# Finding the biaxial strain in the (0001) plane at which SiSn (wurtzite) reaches a wanted volume per atom

This search targets a volume per atom of 28.6 Å³ (within 0.1 Å³) for SiSn (wurtzite), varying the biaxial strain in the (0001) plane. All runs use GFN1-xTB in tblite. Runs can be performed at 0, +1, +2 and +3 %, but not at any intermediate setting.

At +1 %, the first result is 27.9 Å³.

So far the value is too low. We know that stretching a crystal usually gives it more volume, so the search continues with +3 % and obtains 28.6 Å³.

This lies within the tolerance, which completes the search.